The question here is which strain along [100] under uniaxial stress gives TaNbO4 (P2_1/c) a density of 8.01 g/cm³, to within 0.01 g/cm³. Calculations with r2SCAN, run in VASP, are used to answer it. Within this protocol, a run can be made at each of -3, -1.5, 0, +1.5 and +3 %, and at no setting outside this list.

The first run, at -1.5 %, gives 7.97 g/cm³.

Because stretching a crystal usually lowers its density, a result that is too low tells us which side to search next. The protocol takes -3 % and obtains 8.01 g/cm³.

This value satisfies the tolerance, so the protocol stops at this point.